Screening crystals of space group Pmm2 that contain germanium for a specified band gap

For 8 crystals of space group Pmm2 that contain germanium, the aim was to find one with a band gap of 1.2 eV, within 0.1 eV. The band gap was obtained one candidate at a time, with HSE06 in VASP. The crystal structures had been relaxed with PBE before these calculations were made.

For each candidate, the mean atomic mass, which was known beforehand, is given in the following table.

| candidate | mean atomic mass (u) |
|---|---|
| Sc2GeTe2Se2 | 82 |
| ZrTiGe2O6 | 38 |
| Ge2Pb2Te2SeS | 116 |
| GeBi2Te2Se2 | 129 |
| HfTiGe2O6 | 47 |
| Zn2Cd2GeSnO8 | 48 |
| SiGe | 50 |
| Si11Ge | 32 |

For crystals of space group Pmm2 that contain germanium, a higher mean atomic mass has been found in earlier results to go mostly with a smaller band gap. The choice was guided by this. The first candidate taken was Zn2Cd2GeSnO8, and its band gap came out as 2.1 eV. Too high a result was obtained, and the next candidate, Sc2GeTe2Se2, was picked for its higher mean atomic mass of 82 u. Its result is 0.7 eV. Too low, so the search moved to a lower mean atomic mass, choosing SiGe at 50 u. It gave 1.2 eV. This crystal is therefore the one that was looked for, and the search was ended there.